## Solution: the biaxial strain in the (110) plane needed for a given mean nearest-neighbour distance of Cu2ZnSnS4 (I-4)

Problem: find the biaxial strain in the (110) plane for which the mean nearest-neighbour distance of Cu2ZnSnS4 (I-4) is 2.3719 Å, within 0.0009 Å. Method: calculations with BEEF-vdW, carried out in VASP. Calculations can only be carried out at the following settings: 0, +0.8, +1.6 and +2.4 %.

At 0 %, the first calculation gives 2.3649 Å.

It is known that stretching a crystal usually moves its atoms apart. Since the value so far is too low, this points the search toward +0.8 %, and that setting gives 2.3717 Å.

The search is therefore complete after two runs, with the result within the tolerance.